Here we search 13 crystals of two elements for one with a volume per atom of 13.84 Å³, with a tolerance of 1.00 Å³. Each step is a PBE calculation in the unnamed plane-wave code for a single candidate.

Each candidate's mean atomic mass is known in advance and appears in the table.

\begin{tabular}{lrr}
\hline
candidate & structure & mean atomic mass (u) \\
\hline
Co2Ru & antifluorite & 72.98 \\
HgSe & zinc blende & 139.78 \\
Zr2B3 & P-3m1 & 42.98 \\
BeS2 & P-42\_1m & 24.38 \\
GaSe4 & Pm-3m & 77.12 \\
AlPt & P2\_13 & 111.03 \\
SiO2 & I-42d & 20.03 \\
SbSe4 & Cmmm & 87.53 \\
Sr3Te & Cu3Au type & 97.62 \\
SiPb & rock salt & 117.64 \\
BeH2 & P6mm & 3.68 \\
AlW3 & ReO3 type & 144.63 \\
HfH8 & F-43m & 20.73 \\
\hline
\end{tabular}

Earlier results for crystals of two elements show that those with a higher mean atomic mass mostly have a larger volume per atom. We can use this to guide our choice.

We start with SiPb. The calculation gives 25.17 Å³. The result is above the target. Following the rule of thumb, we move to a lower mean atomic mass and choose Co2Ru (72.98 u), which gives 14.18 Å³. This is within the tolerance of the target, so this crystal is the one we were looking for.